The task is to find the pressure at which GaB7P4N4 (Pmm2) has a density of 2.83 g/cm³, to within 0.01 g/cm³. The calculations use GFN1-xTB in tblite. Only 0, 1, 2 and 3 GPa can be chosen as settings for a run.

We start at 0 GPa and obtain 2.64 g/cm³. So far the result is too low. We know that pressure raises the density, and this tells us which side to move to. The next setting is 2 GPa, and it gives 2.83 g/cm³. This is close enough to 2.83 g/cm³, so the search is complete after two runs.